**Finding the biaxial strain in the (10-10) plane that gives AlN (wurtzite) the wanted minimum direct gap**

So here's the problem: for AlN (wurtzite), what biaxial strain in the (10-10) plane gives a minimum direct gap of 4.55 eV, to within 0.01 eV? We'll work it out with LDA calculations in Quantum ESPRESSO. We can only run the calculation at a fixed set of settings, namely -0.8, 0, +0.8 and +1.6 %.

So first we try 0 %. That gives 4.49 eV. The result is too low. To find out which direction helps, we make a second run at −0.8 %, which comes out at 4.55 eV. This is close enough to the target of 4.55 eV, and we can stop.